**Finding the pressure that gives ZnS (wurtzite) a target elastic constant C33**

Using VASP 6.6.1 at the PBEsol level, we searched for the pressure giving ZnS (wurtzite) an elastic constant C33 of 165.6 GPa, within 2.0 GPa. Calculations can only be run at the following settings: 0, 2.5, 5 and 7.5 GPa.

We started at 0 GPa, which gives 148.0 GPa. Starting from an extreme setting gave a value below the target. That leaves only the settings on one side, and 2.5 GPa comes next, at 161.3 GPa.

The change was in the right direction but too small, so the next run is at 7.5 GPa, giving 186.3 GPa. The target is enclosed by 2.5 GPa and 7.5 GPa. A run at 5 GPa, between them, yields 173.4 GPa. The target of 165.6 GPa is bracketed by 2.5 GPa and 5 GPa, which sit next to each other among the settings. Neither result is within the tolerance. 2.5 GPa is the nearer, at 161.3 GPa, and a straight line between the two reaches the target at about 3.4 GPa.